Calculations with PBE in CP2K 2026.2 were run to find the biaxial strain in the (001) plane that brings the density of CdHgO2 (P4/mmm) to 9.81 g/cm³, within 0.02 g/cm³. At present, runs can be set up at -1.5, 0, +1.5 and +3 % only.

With the first setting, 0 %, the value is 9.90 g/cm³.

So far the value is too high. Since stretching a crystal usually lowers its density, the next setting lies on the side that corrects this, and +1.5 % gives 9.80 g/cm³. Since the result falls within the tolerance of the target, the search ends.